A crystal with a maximum zone-centre phonon frequency without LO shift of 934 cm⁻¹, within a tolerance of 20 cm⁻¹, is sought among 12 crystals of space group R3m. Calculations are performed one crystal at a time, with PET-MAD-S 1.6 in UPET. For guidance, the mean atomic mass of every candidate, known in advance, is tabulated below.

| candidate | mean atomic mass (u) |
|---|---|
| TaNb3VN5 | 58.1 |
| HfSi4GeN8 | 34.0 |
| HgSnN2 | 86.8 |
| Ti4MoC2N3 | 35.3 |
| Ga5Sb3P2 | 77.6 |
| ZnCdTe2 | 108.2 |
| Cu5SeS4 | 52.5 |
| NaAsTeSe | 76.1 |
| In4AsP2N | 76.3 |
| Zn3Cd2Se2S3 | 67.5 |
| InPd5Sn | 109.4 |
| K2Mg3Ga3 | 45.0 |

In earlier results for crystals of space group R3m, the mean atomic mass and the maximum zone-centre phonon frequency without LO shift mostly move in opposite directions: a higher mean atomic mass goes with a lower maximum zone-centre phonon frequency without LO shift. This trend is used in selecting the next candidate.

Starting with Ti4MoC2N3, a value of 646 cm⁻¹ was obtained. To bring the value up, the next pick had a lower mean atomic mass. It was HfSi4GeN8, whose mean atomic mass was 34.0 u, and the result was 934 cm⁻¹. The value falls within the tolerance, so the search was stopped at this crystal.